Tuning the volume per atom of Ge4Se3S (Pm) by share of Se replaced by Te

This memo records a search for the share of Se replaced by Te at which Ge4Se3S (Pm) reaches a volume per atom of 26.54 Å³, give or take 0.30 Å³. All runs use rVV10 in VASP. The settings open to me are 0, 33.3, 66.7 and 100 %. Nothing in between can be run.

At 33.3 % the result is 25.69 Å³. This is below the target, but one run alone does not show the trend. The second run, at 66.7 %, gives 27.01 Å³. Conclusion: no available setting gives 26.54 Å³ within tolerance. The results for 33.3 % and 66.7 %, which sit next to each other, fall on either side of it. 66.7 % comes closest with 27.01 Å³. Interpolating linearly between the two, I expect the target at about 55 %.